## Finding the strain along [001] under uniaxial stress that gives Ga2CuPS2 (I-4m2) a desired volume per atom

We next determine the strain along [001] under uniaxial stress that gives Ga2CuPS2 (I-4m2) a volume per atom of 18.759 Å³, within 0.010 Å³, through a series of LDA calculations in CP2K 2026.2. Runs are available at 0, +1.5, +3 and +4.5 % and at no other settings.

Our first calculation was done at +1.5 %. It yields 18.589 Å³.

The value so far is too low. Since stretching a crystal usually gives it more volume, the next run moved to +3 %, which gave 18.674 Å³.

A straight line through the last two runs reaches the target at about +4.5 %. The nearest available setting is +4.5 %, which gives 18.763 Å³.

This is close enough to 18.759 Å³ to satisfy the tolerance, and the search stops at this point.